Out of 11 crystals of space group P4/mmm that contain oxygen, the goal is one with a density of states at the Fermi level of 0.367 states/eV per atom, within 0.010 states/eV per atom. Candidates are calculated one after another with PBE in the unnamed code. Here are the volumes per atom of the candidates, taken from calculations done before:

| candidate | volume per atom (Å³) |
|---|---|
| BaCaNb2O6 | 13.490 |
| RbYV2O6 | 11.440 |
| Ba2TiRuO6 | 12.978 |
| Ba2HfMnO6 | 13.466 |
| Ba2TiPbO6 | 14.672 |
| KYCr2O6 | 11.004 |
| BaSnSO2 | 18.495 |
| Sr2NbPbO6 | 15.184 |
| Sr2ZrRuO6 | 13.521 |
| ZrRuPb2O6 | 13.711 |
| CsYCr2O6 | 11.732 |

Earlier results for crystals of space group P4/mmm that contain oxygen show that those with a larger volume per atom mostly have a lower density of states at the Fermi level. That is a useful guide when choosing the next candidate.

1. First up is ZrRuPb2O6, with a density of states at the Fermi level of 0.321 states/eV per atom.
2. We are below the target, so I chose Ba2TiRuO6, which has a smaller volume per atom (12.978 Å³). The calculation gives 0.369 states/eV per atom.

So this crystal is the one, found after two runs.